Which strain along [110] under uniaxial stress gives BP (zinc blende) a minimum direct gap of 3.26 eV, to a tolerance of 0.02 eV? Runs with PBE in Quantum ESPRESSO 7.5 settle the question. Runs can be performed only at -3, -2, -1 and 0 %.

Starting at 0 %, one obtains 3.40 eV. At the extreme setting used first, the value was too high. This leaves only the settings on one side to be tried. The run at −2 % gives 3.09 eV.

The straight line through the two most recent results meets the target at about −0.9 %. The nearest possible setting is −1 %, and it gives 3.25 eV. This falls within the tolerance of the target, so the search ends.